For TiCu (P4/nmm), the strain along [100] under uniaxial stress giving a transverse strain of -0.345 % within 0.080 % is sought through EAM calculations in LAMMPS. The accessible settings are limited to -1.6, -0.8, +0.8 and +1.6 %.

A first calculation at +1.6 % returns -0.744 %. Physical reasoning sets the next step: a crystal that is stretched in one direction usually shrinks across it. As the value is too low, the search continues at +0.8 % and obtains -0.370 %. Agreement with the target of -0.345 % is within the tolerance, which concludes the search after two runs.